### The pressure required for a given density of Zr2HfPb3Se9 (P3m1)

This entry determines the pressure at which Zr2HfPb3Se9 (P3m1) attains a density of 6.403 g/cm³, within a tolerance of 0.020 g/cm³. The calculations use r2SCAN and were run in VASP 6.6.1. Calculations can be performed only at the following settings: 0, 1, 2 and 4 GPa.

The initial run is made at 0 GPa. It gives 6.276 g/cm³. At this stage the result is too low. It is known that pressure raises the density, and the search therefore moves to 2 GPa, where the value is 6.509 g/cm³. A linear estimate from the last two results places the target near 1.1 GPa. The run is therefore made at 1 GPa, the closest setting available, and yields 6.395 g/cm³. This value lies within the tolerance, so no further runs are needed.